For GaB2As3 (Imm2), runs with PBE in VASP were used to locate the biaxial strain in the (001) plane that gives a mean nearest-neighbour distance of 2.1569 Å ± 0.0006 Å. The search is restricted to the computed settings, namely -0.5, 0, +0.5 and +1 %.

The run at 0 %, the first of the series, gives 2.1529 Å. As stretching a crystal usually moves its atoms apart, and the value obtained so far was too low, the search continued with +1 %. The result was 2.1603 Å.

From the last two points, a linear estimate puts the target at roughly +0.54 %. The nearest setting is +0.5 %, where the result is 2.1566 Å. This is within the tolerance, and the search ends here.